Of 12 crystals of space group Cmce, we looked for one with a maximum atomic spin moment of 0.65 μB to within 0.10 μB, calculating the maximum atomic spin moment with PBE in VASP for one candidate at a time.

From earlier calculations, the candidates had the following values of volume per atom:

```
candidate    volume per atom (Å³)
La2Co2Sn                     22.1
Sc2Co2Ni                     15.1
GaFeSn                       18.2
VMnGaSn2                     17.8
Y2Ni3Ge4                     16.3
MnSiP                        12.4
SrCa2CrBi3                   34.0
V2BeIn2                      16.8
AlIn2Co2                     16.0
Sr3VBi2Sb                    36.2
Zr2Fe2NiSi4                  13.8
Sr3MnP3                      26.3
```

For crystals of space group Cmce, a larger volume per atom had mostly come with a larger maximum atomic spin moment in earlier results, so the search followed that trend. First, VMnGaSn2 was calculated and gave 2.64 μB. Too high: the next choice was MnSiP, whose volume per atom was smaller at 12.4 Å³. The result was 0.00 μB. A linear estimate from the last two results gave a volume per atom of about 13.7 Å³. The closest remaining candidate was Zr2Fe2NiSi4 (13.8 Å³), which gave 0.74 μB. That matched the target of 0.65 μB, so the search stopped after three runs.